### Volume per atom of ReMo3Se3S5 (Pm) as a function of share of Se replaced by Te

For ReMo3Se3S5 (Pm), which share of Se replaced by Te gives a volume per atom of 19.67 Å³? Within 0.09 Å³ is close enough. Calculations with LDA in SIESTA will tell. Only a fixed set of settings is allowed: 0, 33.3, 66.7 and 100 %.

We start at 66.7 %. The result is 18.94 Å³. That is too low. A second point is needed to see the trend. At 33.3 % the value is 18.39 Å³. The value moved away from the target. So we go the other way, to 100 %. This gives 19.66 Å³. The result falls within the tolerance. No further runs are needed.